Screening elemental crystals for a target bulk modulus

Which of these 12 elemental crystals comes to a bulk modulus of 56.26 GPa within 10.00 GPa? Candidates are taken one at a time, with AM05 calculations in VASP. Earlier calculations give the following values of volume per atom for the candidates.

| candidate | structure | volume per atom (Å³) |
|---|---|---|
| Sn | I4/mmm | 26.1 |
| Hf | P6/mmm | 21.3 |
| Ti | fcc | 16.7 |
| Pd | fcc | 14.5 |
| C | diamond | 5.6 |
| Sr | hcp | 53.8 |
| Se | Pm-3m | 21.6 |
| Ru | fcc | 13.3 |
| Ru | hcp | 13.2 |
| Pt | fcc | 14.9 |
| Ca | fcc | 41.3 |
| K | fcc | 74.2 |

Among elemental crystals, a larger volume per atom has mostly gone with a lower bulk modulus in earlier results. The search uses this as a guide.

First up is Ca, which gives 17.68 GPa.

As the result is below the target, the next candidate should have a smaller volume per atom. Se, at 21.6 Å³, comes out at 78.83 GPa.

The last two results, joined by a straight line, point to a volume per atom of about 28.9 Å³. Running Sn (26.1 Å³), the nearest remaining, gives 55.67 GPa.

This crystal is the one sought, and the search ends.